In this exercise we look for the share of Al replaced by In at which Al6SbAs3P2 (Cm) has a lattice parameter c of 6.908 Å, within 0.020 Å. The calculations are done with PET-MAD-S 1.6 in UPET. Runs are available only at 0, 16.7, 66.7, 83.3 and 100 %, and no intermediate settings may be used.

We begin at 100 % and obtain 7.100 Å. With the first setting taken from one end of the range, the value it gives is too high, and so the search can only continue in one direction. Moving on to 66.7 %, we obtain 6.919 Å. The result lies within the tolerance, and the search for 6.908 Å is complete after two runs.